Finding the biaxial strain in the (001) plane that gives WMo3Te8 (Pm) its wanted volume per atom

At which biaxial strain in the (001) plane does the volume per atom of WMo3Te8 (Pm) reach 24.874 Å³, within 0.040 Å³? Calculations with PBE+D3(BJ) in VASP answer this. The available runs use -2, -1, 0, +1 and +2 %, and nothing lies in between.

A first run at 0 % returns 24.349 Å³. At this point the value is too low. The next run uses +2 %, because stretching a crystal usually gives it more volume, and it gives 24.847 Å³. This lies within the tolerance, so the search stops after two runs.